### Identification of a crystal with a prescribed electron affinity among films that contain arsenic

To identify which of 10 films that contain arsenic reaches an electron affinity of 4.67 eV within 0.03 eV, the electron affinity is calculated candidate by candidate with r2SCAN+D3(BJ) as implemented in VASP. The geometries used here had been obtained beforehand by relaxation with PBEsol. The following table lists the candidates together with their band gap, taken from earlier calculations.

| candidate | crystal structure | film | band gap (eV) |
|---|---|---|---|
| AlGaAsN(11-20) | R3m | 7.1 Å | 0.7 |
| GaInAs2(010) | Cm | 8.3 Å | 1.3 |
| Al2InSbAs2(100) | Imm2 | 8.4 Å | 1.2 |
| Al2BAs2P(010) | – | 11 Å, P at the surface | 0.9 |
| Ga3SbAs2(100) | I-4m2 | 8.2 Å | 0.9 |
| Cd4AsPCl2(11-20) | – | 9 Å, As at the surface | 1.2 |
| Ga3In2As5(11-20) | R3m | 6.2 Å | 0.5 |
| BAs(110) | – | 12 Å, As at the surface | 0.4 |
| Al6As5P(010) | Cm | 18.0 Å | 1.3 |
| BiAsTeO2(101) | – | 8 Å, As at the surface | 0.9 |

In earlier results for films that contain arsenic, crystals with a larger band gap were mostly found to have a smaller electron affinity, and this was taken into account in choosing the next candidate.

Calculation of Al2BAs2P(010) as the first candidate yields 3.96 eV. To raise the result, a crystal with a smaller band gap is selected: BAs(110) (0.4 eV). Its calculation yields 4.89 eV. A straight-line estimate through the latest two results gives a band gap of about 0.5 eV. Of the candidates not yet calculated, Ga3In2As5(11-20) lies nearest, at 0.5 eV, and yields 4.65 eV. This crystal meets the target within the tolerance and is thus the one being looked for.